The task is set for ZrHf5N6 (P2/m). At which strain along [010] under uniaxial stress does its transverse strain come to 0.227 %, within 0.030 %? Calculations with PBEsol in VASP 6.6.1 are used to answer this. Available settings: -1, -0.5, +0.5 and +1 %. No other settings can be run.

At +0.5 %, a first value of -0.142 % is obtained.
The present value is too low. The side to search is set by a known relation: a crystal that is stretched in one direction usually shrinks across it. Accordingly -1 % is used. It yields 0.293 %.
The target is bracketed by -1 % and +0.5 %. A setting in between, -0.5 %, is taken. It gives 0.145 %.
No setting meets the tolerance. The target of 0.227 % lies between the results of -1 % and -0.5 %, which are neighbours among the available settings. Neither result is close enough. The nearest is obtained with -1 %, at 0.293 %. A straight line between the two results reaches the target at about -0.78 %.